Among 16 crystals of space group P-3m1, I searched for a mean nearest-neighbour distance of 3.05 Å within 0.04 Å, running PBEsol in VASP for one candidate at a time.

Known beforehand for each candidate is its mean atomic mass:

| candidate | mean atomic mass (u) |
|---|---|
| CuAu3Sn4 | 141 |
| Zr2MoN3 | 53 |
| Bi4TeSe | 174 |
| MgB2C2 | 14 |
| NaLi2LaSb2 | 70 |
| ZrNb3C2N2 | 53 |
| Cd3Se2S | 88 |
| YIn2BiO6 | 62 |
| KPrH2 | 46 |
| K2AgBr3 | 71 |
| FeCo2 | 58 |
| Nb3CO2 | 54 |
| Y2Ge2Te5 | 107 |
| CaMn2Sb2 | 79 |
| TiTa | 114 |
| Mg4CdCoO6 | 30 |

For crystals of space group P-3m1, previous results show a trend: higher mean atomic mass, mostly larger mean nearest-neighbour distance. The choice of candidates follows it.

The first run, for Cd3Se2S, gives 2.77 Å. Since the value is too low, a higher mean atomic mass is needed. Y2Ge2Te5, with 107 u, gives 2.96 Å. From a straight-line estimate the target should lie at a mean atomic mass of about 116 u. Next is TiTa (114 u), giving 2.85 Å. TiTa breaks the expected trend, which shows that mean atomic mass does not account for everything. Since the value is too low, a higher mean atomic mass is needed. CuAu3Sn4, with 141 u, gives 2.71 Å. The rule of thumb fails for CuAu3Sn4: its result is further from the target, so mean atomic mass is not all that counts. Since the value is too low, a higher mean atomic mass is needed. Bi4TeSe, with 174 u, gives 3.05 Å. This crystal meets the target within the tolerance. Total: five runs.